### Setting biaxial strain in the (001) plane so that FeNi2Pt (Pmmm) has the wanted in-plane stress

Which biaxial strain in the (001) plane gives FeNi2Pt (Pmmm) an in-plane stress of 6.9 GPa, within 0.7 GPa? Each run is an EAM calculation in LAMMPS. Runs are limited to -2.4, -1.2, +1.2 and +2.4 %.

The first run, at +1.2 %, gives 3.6 GPa. The value so far is too low. Since more stretching needs more tensile stress, the next setting is +2.4 %, which gives 7.0 GPa. That lies close enough to the target of 6.9 GPa, and the search stops here after two runs. An interpolation between runs gives about +2.36 % for exactly 6.9 GPa.